Here the goal is a Fermi velocity of 2.241 ×10⁵ m/s, to within 0.300 ×10⁵ m/s, among 10 crystals of three elements. I did the calculations one by one with AM05 in SIESTA. For the structures I used r2SCAN relaxations done in advance, with a different method from the one used here. I started from the mean atomic mass, which is known for all candidates:

<table>
<tr><th>candidate</th><th>mean atomic mass (u)</th></tr>
<tr><td>TiRu2Mo (P4/mmm)</td><td>86.5</td></tr>
<tr><td>SrAgO2 (P4/mmm)</td><td>56.9</td></tr>
<tr><td>AuPd2Sn (Heusler)</td><td>132.1</td></tr>
<tr><td>SrCuO2 (P4/mmm)</td><td>45.8</td></tr>
<tr><td>HfMoN2 (P-6m2)</td><td>75.6</td></tr>
<tr><td>MnPdO2 (R-3m)</td><td>48.3</td></tr>
<tr><td>VGaS2 (R-3m)</td><td>46.2</td></tr>
<tr><td>AgPd2Sn (Heusler)</td><td>109.9</td></tr>
<tr><td>CuPdO2 (R-3m)</td><td>50.5</td></tr>
<tr><td>SrLiO2 (P4/mmm)</td><td>31.6</td></tr>
</table>

For crystals of three elements, earlier results show that those with a higher mean atomic mass mostly have a higher Fermi velocity, so I used that to guide the choice.

The first candidate is SrAgO2, and its Fermi velocity comes out as 7.991 ×10⁵ m/s. Since the value is too high, the next choice is SrLiO2, whose mean atomic mass is lower at 31.6 u. The result is 2.403 ×10⁵ m/s. That matches 2.241 ×10⁵ m/s, so this is the crystal I was after, found in two runs.